### Selecting among crystals that contain germanium by Young's modulus

Using MACE-MPA-0 in MACE, we calculate the Young's modulus of 12 crystals that contain germanium one by one until a value of 229.3 GPa, within 9.0 GPa, is found.

Earlier calculations provide the volume per atom of each candidate, listed as follows.

| candidate | structure | volume per atom (Å³) |
|---|---|---|
| HfSi3Ge2N8 | Pm | 12.16 |
| Mg2SiGeAs4 | I-4 | 24.77 |
| SiGeS3O | P1 | 22.36 |
| Hf4Ni4Si3Ge | P-43m | 16.17 |
| NiIrSiGe | Pmm2 | 13.53 |
| BaZrAl4SiGe3 | Pm | 21.70 |
| TiNi2PdGe4 | Pm | 15.31 |
| BaSr2Ge3O9 | P4/mmm | 11.82 |
| Ru8Si7Ge | R3 | 13.35 |
| VCo3Si3Ge | R3 | 11.79 |
| CdGeN2 | I-42d | 13.51 |
| TiGeN2O | Cc | 15.87 |

Earlier results for crystals that contain germanium show that those with a larger volume per atom mostly have a lower Young's modulus. This guides the choice of candidates. We start with HfSi3Ge2N8, which gives 154.2 GPa. To raise the result, we select VCo3Si3Ge, with a smaller volume per atom of 11.79 Å³. Its value is 234.5 GPa. This crystal is therefore the one sought, found after two runs.